This memo tracks a search on ZnSe (zinc blende). The share of Zn replaced by Be is varied until the volume per atom is 16.88 Å³ within 0.30 Å³. All runs use PBEsol in GPAW 26.7.0. The calculations cover 0, 25, 50, 75 and 100 %. No other settings are available.

Start at 75 %. Result: 18.27 Å³.

Too high. The direction is not yet known. A probe at 50 % gives 19.56 Å³.

Wrong direction. We move to the other side, to 100 %. Result: 16.99 Å³.

This falls within the tolerance, and the search is done.